The search looks for the biaxial strain in the (001) plane that brings the strain normal to the plane of InCu7O4 (C2/m) to -0.792 % within 0.200 %, using PBE calculations in VASP 6.6.1. Only the settings -1, -0.5, +0.5 and +1 % are available for runs.

At -0.5 %, the first calculation gives 0.813 %. With the value too high, the search moves toward +1 % because a crystal that is stretched in a plane usually gets thinner across it. That run gives -1.613 %.

A straight line through the last two runs reaches the target at about +0.49 %. The nearest available setting, +0.5 %, gives -0.816 %. The result lies within the tolerance of the target, and the search stops after three runs.